Using HSE06@PBE in GPAW, we look for the biaxial strain in the (10-10) plane at which the band gap of SiO2 (P6_322) equals 7.20 eV to within 0.01 eV. Before the calculations, all structures were relaxed with a different method, PBE. Keep in mind that calculations are available only at -1.2, 0, +1.2 and +2.4 %, so the answer has to be one of these settings.

The calculation at 0 % comes out at 7.25 eV. This is too high, and one run does not tell us which way to go. A second run at +1.2 % gives 7.20 eV. This is within the tolerance, so the search stops here.